Problem: at which pressure does the volume per atom of ZnSe (zinc blende) reach 21.27 Å³, to within 0.03 Å³? We answer this with LDA calculations in Quantum ESPRESSO. Keep in mind that calculations are available only at 0, 0.5, 1 and 2 GPa, so the answer has to be one of these settings.

The calculation at 0 GPa comes out at 21.53 Å³.

So far the result is too high. Recall that pressure lowers the volume per atom. Following that, we try 1 GPa next and obtain 21.25 Å³. That is within the tolerance, which ends the search after two runs.